The aim is to find the biaxial strain in the (001) plane giving TiSnPb2O6 (Fm-3m) a band gap of 2.31 eV, accurate to 0.02 eV. Each run is a PBEsol calculation in VASP 6.6.1. Any answer must be taken from the settings that can actually be run, which are 0, +0.75, +1.5 and +2.25 %.

At +0.75 %, the first value obtained is 2.44 eV. That is too high, and a single run does not show which way to go, so a second run is made at 0 %. It gives 2.57 eV.

From a straight line through the last two runs, the target should lie near +1.50 %. A run at +1.5 %, the nearest setting on offer, gives 2.32 eV. This meets the target of 2.31 eV within the tolerance, so no further runs are needed.